Control of the strain along [1-100] under uniaxial stress to set the Fermi velocity of HfTeSe (P3m1)

Calculations with PBE+D3(BJ) (GPAW 26.7.0) are used to find the strain along [1-100] under uniaxial stress that brings the Fermi velocity of HfTeSe (P3m1) to 3.95 ×10⁵ m/s, within 0.04 ×10⁵ m/s. Calculations are available only at the following settings: -3, -1.5, 0, +1.5 and +3 %.

The first setting, 0 %, yields 4.20 ×10⁵ m/s. Since the value is too high and its dependence on the setting is unknown, a second point at -1.5 % is calculated: 4.46 ×10⁵ m/s.

Taking the last two results as linear gives about +1.4 % for the target. The nearest available setting is +1.5 %, with 3.97 ×10⁵ m/s. As this is within tolerance of the target value, no further runs are needed.